Finding the biaxial strain in the (001) plane that gives TiCoCu2 (P4mm) a chosen volume per atom

Which biaxial strain in the (001) plane gives TiCoCu2 (P4mm) a volume per atom of 12.111 Å³? We accept any result within 0.010 Å³. To find out, we run PBEsol calculations in VASP 6.6.1. Only the following settings can be chosen for a run: 0, +0.5, +1 and +1.5 %.

Let us start with +1.5 %. The result is 12.329 Å³. The current value is too high. Here the physics helps, since stretching a crystal usually gives it more volume. The next setting is therefore +1 %. It gives 12.252 Å³. A linear estimate from the last two runs points to about +0.08 %. We cannot use that exact value. The closest setting is 0 %, and it gives 12.107 Å³. That is what we wanted. The target of 12.111 Å³ is reached within the tolerance, and the search ends after three runs.

The next table repeats each run from the steps above. The rows follow the order of the runs.

\begin{tabular}{lr}
\hline
strain (\%) & volume per atom (Å³) \\
\hline
1.5 & 12.329 \\
1 & 12.252 \\
0 & 12.107 \\
\hline
\end{tabular}